Which of 9 crystals that contain tantalum has a minimum direct gap of 4.9 eV, within 0.1 eV? The minimum direct gap is calculated for one candidate at a time with r2SCAN+D3(BJ)-ATM in the unnamed plane-wave code.

Earlier calculations give the formation energy for each candidate. They are listed below.

```
candidate  structure  formation energy (eV/atom)
Ta2Se5          C2/c                       -0.66
YTaSi2O8       I-4m2                       -3.25
LiTaS3           R3c                       -1.22
LiTaO3           R3c                       -2.97
Sr2TaAlO6      Fm-3m                       -3.42
Sc2TaNbO8       Cmmm                       -3.39
Ta2O5           Cmmm                       -3.08
TaNO          P2_1/c                       -2.21
SrTa2O6        P-31m                       -3.28
```

Among crystals that contain tantalum, those with a higher formation energy mostly have a smaller minimum direct gap. Earlier results show this. The search uses it. The first calculation, for LiTaO3, gives 4.4 eV. The result is below the target, so a crystal with a lower formation energy comes next. This is SrTa2O6, with -3.28 eV/atom. Its result is 5.0 eV. This is the crystal that was sought. The search ends.